At what biaxial strain in the (11-20) plane does Zn3BeS4 (P3m1) reach a volume per atom of 18.358 Å³, within 0.050 Å³? I addressed this with a series of PET-OMat-S calculations in UPET 0.3.1. Calculations can be carried out only at the following settings: -2, -1, 0, +1 and +2 %.

The first run, at 0 %, gave 18.787 Å³.

It is known that stretching a crystal usually gives it more volume. As my value so far was too high, I moved to -2 %, where the calculation gave 18.340 Å³.

The result agrees with the target within the tolerance, and the search was complete after two runs.